The goal here is to find the strain along [001] under uniaxial stress at which ZrGeTe (P4/nmm) has a transverse strain of -0.49 %, within 0.07 %. We answer this with PBE+D3(BJ), using the unnamed code. The runs can only be made at the following settings: -2.4, -1.2, +1.2 and +2.4 %.

A first calculation at +2.4 % yields -0.78 %. To correct a value that is too low, we use the fact that a crystal that is stretched in one direction usually shrinks across it. This leads to +1.2 %, and the run gives -0.45 %. This is within the tolerance, so the search ends after two runs. Between the runs, an interpolation gives about +1.35 % as the point where the value equals -0.49 % exactly.